### Finding the isotropic strain that gives ZnO (wurtzite) the wanted pressure

We look for the isotropic strain that gives ZnO (wurtzite) a pressure of −8.9 GPa, within 0.3 GPa. Each run is a PBEsol calculation in the unnamed code. The available settings are +0.6, +1.2, +1.8 and +2.4 %. No other values can be used.

We start at +1.2 %. The result is −4.8 GPa. So far the result is too high. We use a known fact here: compressing the lattice raises the pressure. This points to +1.8 %, which gives −6.9 GPa. We draw a straight line through the last two results. It meets the target at about +2.37 %. We run at +2.4 %, the closest setting we have, and get −8.8 GPa. We are close enough to −8.9 GPa now, so we stop. In total we made three runs.